This search runs through 8 antimony-doped crystals one by one. It stops at a substitution energy of 1.447 eV, within 0.200 eV. All calculations use MACE-MPA-0 in MACE. Earlier calculations supply the distance to the site's neighbours for each candidate. The table below gives them.

| candidate | crystal structure | defect | mean distance to neighbours (Å) |
|---|---|---|---|
| ZrHfSi2O8 | I-4m2 | Sb-doped, cell of 36 atoms | 1.87 |
| WMoSe4 | – | Sb-doped, sheet, cell of 36 atoms | 2.78 |
| Si3Sn | P-4m2 | Sb-doped, cell of 32 atoms | 2.63 |
| SnSiO4 | Cmmm | Sb-doped, cell of 24 atoms | 2.03 |
| TiMo3N4 | P-6m2 | Sb-doped, cell of 32 atoms | 2.34 |
| Ti3Si3N8 | P-6 | Sb-doped, cell of 28 atoms | 1.99 |
| HfSiO4 | Cmmm | Sb-doped, cell of 24 atoms | 2.04 |
| Ba2ZrTiO6 | Fm-3m | Sb-doped, cell of 40 atoms | 2.06 |

For antimony-doped crystals, distance to the site's neighbours and substitution energy tend to move in opposite directions. Earlier results show a larger distance to the site's neighbours mostly paired with a lower substitution energy. This steers the choice.

First up: Sb-doped Ba2ZrTiO6, with a calculated substitution energy of 6.129 eV.

Too high. Sb-doped WMoSe4, with a larger distance to the site's neighbours of 2.78 Å, comes next. It yields 1.553 eV.

The result matches 1.447 eV. This crystal is the answer.